To find the biaxial strain in the (001) plane that brings the in-plane stress of ZrHfSn2S8 (C2/m) to -0.985 GPa within 0.200 GPa, runs with SevenNet-l3i5 in SevenNet 0.13.0 are made at several settings. Runs could be performed at -2.4, -1.2, +1.2 and +2.4 % and at no other settings.

A first calculation at -2.4 % gives -2.093 GPa. Here the value was too low, and more stretching needs more tensile stress. The next setting chosen on that basis was -1.2 %, giving -0.978 GPa. Since this is within the tolerance of the target value, the search was complete after two runs.